Finding the share of Cl replaced by Br that gives Ca2AsCl (P3m1) a chosen band gap

The question is what share of Cl replaced by Br brings the band gap of Ca2AsCl (P3m1) to 1.68 eV, give or take 0.01 eV. It is settled by PBEsol calculations in VASP 6.6.1. The available settings are 0, 33.3, 66.7 and 100 %, and no others.

The first run, at 33.3 %, gives 1.71 eV. That is too high, and one run does not show which way to go. A second run at 66.7 % gives 1.74 eV. The step took the value further off. On the other side, at 0 %, the result is 1.68 eV. This lies close enough to the target of 1.68 eV, and the search stops after three runs.